Biaxial strain in the (0001) plane as a handle on the density of Li2IrReO6 (R3)

The goal is a density of 8.30 g/cm³, within 0.01 g/cm³, for Li2IrReO6 (R3). The setting to adjust is the biaxial strain in the (0001) plane, and each run uses PBEsol in VASP 6.6.1. For this exercise, the available settings are limited to -2, -1, 0, +1 and +2 %.

The first run, at 0 %, gives 8.23 g/cm³.

So far the result is too low, and it is known that stretching a crystal usually lowers its density. The search therefore continues with -1 % and obtains 8.30 g/cm³. This result lies within the tolerance, and the search ends here.